The aim is to find, among 12 antimony-doped crystals, one with a substitution energy of −1.2 eV within 0.1 eV. Candidates are calculated one by one using SevenNet-l3i5 in SevenNet. Values of distance to the site's neighbours from earlier calculations are available for all candidates:

| candidate | crystal structure | defect | mean distance to neighbours (Å) |
|---|---|---|---|
| Mg4TeS3 | P3m1 | Sb-doped, cell of 32 atoms | 2.72 |
| GeTe | R3m | Sb-doped, cell of 32 atoms | 3.13 |
| Cd2Hg2Te3Se | R3m | Sb-doped, cell of 32 atoms | 2.98 |
| Cu2ZnSnS4 | I-4 | Sb-doped, cell of 32 atoms | 2.54 |
| InP | wurtzite | Sb-doped, cell of 36 atoms | 2.78 |
| TiTaSi4 | Amm2 | Sb-doped, cell of 30 atoms | 2.80 |
| MgZn2O3 | Cmc2_1 | Sb-doped, cell of 24 atoms | 2.27 |
| CdCu2SiS4 | Pmn2_1 | Sb-doped, cell of 32 atoms | 2.49 |
| Sc3AlN | Pm-3m | Sb-doped, cell of 35 atoms | 3.20 |
| Si3Ge4Sn | P-43m | Sb-doped, cell of 32 atoms | 2.65 |
| Zn3CdSeS3 | R3m | Sb-doped, cell of 32 atoms | 2.70 |
| SiGe2Pb | P-4m2 | Sb-doped, cell of 32 atoms | 2.68 |

The choice of candidate is guided by earlier results for antimony-doped crystals: in these, the distance to the site's neighbours and substitution energy mostly move in opposite directions, so a larger distance to the site's neighbours points to a lower substitution energy. The calculation for Sb-doped GeTe, the first candidate, yields a substitution energy of 0.1 eV. Too high. The next choice is Sb-doped Sc3AlN, whose distance to the site's neighbours of 3.20 Å is larger, and it yields −1.2 eV. With this result inside the tolerance, the crystal sought has been found.